## Finding the biaxial strain in the (010) plane at which ZrTaSiGe (Pmm2) reaches a set density

This search looks for the biaxial strain in the (010) plane at which the density of ZrTaSiGe (Pmm2) equals 9.073 g/cm³ within 0.009 g/cm³. Each run is a PBEsol calculation in VASP. Runs are possible at -1, -0.5, 0, +0.5 and +1 %, and at no settings outside this list.

The run at 0 % comes first and gives 9.119 g/cm³.
So far the result has been too high. Stretching a crystal usually lowers its density, which is why I chose +0.5 % for the next run. The result was 9.070 g/cm³.
The value is within the tolerance, which completes the search in two runs.